This section follows a search for the biaxial strain in the (001) plane that gives ZnHgSeS (Pmm2) a volume per atom of 23.6 Å³, within 0.1 Å³, the volume per atom being calculated with r2SCAN in GPAW. Runs are possible at no settings other than -3, -1.5, 0, +1.5 and +3 %, so the question can be answered only to within the spacing of this set.

At 0 %, the starting point, the result is 24.2 Å³. It is known that stretching a crystal usually gives it more volume. With the current value too high, this fixes the side on which the search must continue, and the run with -1.5 % returned 23.9 Å³. On a linear estimate based on the last two runs the target lies at roughly -3.0 %. Of the settings available, -3 % comes closest, and there the result is 23.6 Å³. This lies within the tolerance, and the search ends here.